We searched for the thickness of a film with (110) faces that gave GaSb (zinc blende) a minimum direct gap of 0.503 eV, within 0.040 eV. The calculations used PBEsol in VASP. We could run the calculations at 4.3, 8.6, 13 and 17.3 Å and at no other settings.

First we tried 13 Å. That gave 0.668 eV. This was too high. With one run only, the direction was unknown. A run at 17.3 Å gave 0.527 eV. The target of 0.503 eV was met at 17.3 Å, with 0.527 eV. That took two runs.